The volume per atom is to be calculated with PBEsol in the unnamed code, one crystal at a time, until one of 9 crystals of space group Pn-3m is found with a value of 43.63 Å³, within 0.50 Å³. As a guide, the mean atomic mass of each candidate, already known, is listed in the following table.

```
candidate	mean atomic mass (u)
Ag2O	77.25
Pb2Se	164.46
Cu2O	47.70
Cd3As2	97.41
Zr2O	66.15
Mg2C	20.21
Pb2O	143.47
C2O	13.34
Sn2O	84.47
```

The choice of candidates is guided by a trend seen in earlier results for crystals of space group Pn-3m: where the mean atomic mass is higher, the volume per atom is mostly larger as well. Zr2O is calculated first, and its volume per atom is 18.43 Å³. The value is too low, so the search turns to a higher mean atomic mass: Pb2Se, at 164.46 u, gives 43.82 Å³. This value satisfies the tolerance, and the search among the crystals stops with this one.